**Search over share of Cl replaced by I for a chosen mean nearest-neighbour distance of CsSrCl3 (P1)**

Target: a mean nearest-neighbour distance of 3.2105 Å for CsSrCl3 (P1), within 0.0200 Å. Setting varied: share of Cl replaced by I. Each run is calculated with PBE in CP2K. The set of permitted settings is limited to 0, 33.3, 66.7 and 100 %.

The search starts at 33.3 %, where the result is 3.1208 Å. With one result too low and no direction known, the next run goes to 0 %. It gives 3.0942 Å.

Since the last step led away from the target, the next run goes to the other side, at 66.7 %, and yields 3.2179 Å. This value is close enough to the target, and the search stops here.